**Tuning the Young's modulus of SrO (rock salt) by share of O replaced by Te**

At what share of O replaced by Te does SrO (rock salt) have a Young's modulus of 121.57 GPa, within 10.00 GPa? PBEsol runs in VASP are used to find out. At 0, 25, 50, 75 and 100 % a run is possible, and at no other setting.

At 75 %, the first result is 61.17 GPa. That is too low. One run cannot show which way to go, so a second one follows at 25 %. It gives 95.20 GPa.

The change helped but did not suffice. At 0 %, further along, the value is 148.29 GPa. With 0 % and 25 % adjacent and the target of 121.57 GPa between their results, the search can go no further. Each misses the tolerance. The closer one is 25 %, giving 95.20 GPa. A line through both results meets the target at about 13 %.

Every run mentioned so far is collected in the following table, first to last.

| share replaced (%) | Young's modulus (GPa) |
|---|---|
| 75 | 61.17 |
| 25 | 95.20 |
| 0 | 148.29 |